Locating the biaxial strain in the (001) plane at which LiHO (P4/nmm) attains a target minimum direct gap

For LiHO (P4/nmm), the biaxial strain in the (001) plane required for a minimum direct gap of 6.122 eV within 0.009 eV is located by successive HSE06@PBE runs in GPAW. All structures had been relaxed with PBE+D3(BJ) prior to these calculations. Calculations are available only at the following settings: -1, 0, +1 and +2 %.

An initial run at 0 % gives 6.149 eV. This is above the target. A second run at −1 % establishes the direction and gives 6.199 eV. From a straight line through the last two runs, the target lies at about +0.5 %. The run at +1 %, the closest available setting, gives 6.104 eV. The search ends without a match. Adjacent settings 0 % and +1 % bracket the target of 6.122 eV, yet both results fall outside the tolerance. The nearest result is 6.104 eV, from +1 %, and a straight line between the two reaches the target near +0.6 %.